The aim was to identify the biaxial strain in the (0001) plane at which Ti4VCN4 (R3m) has a mean nearest-neighbour distance of 2.115 Å, within 0.001 Å. To this end, SevenNet-l3i5 calculations were carried out with SevenNet. Only the settings -0.75, 0, +0.75 and +1.5 % could be sampled in the calculations.

A first run at 0 % gave 2.110 Å.

The value obtained so far was too low. Since stretching a crystal usually moves its atoms apart, the search moved to +1.5 %, which gave 2.121 Å.

A linear estimate from the previous two runs suggests +0.68 %. Accordingly, +0.75 % was chosen as the nearest available setting, yielding 2.115 Å.

Agreement within the tolerance was thereby reached after three runs, and the search was ended.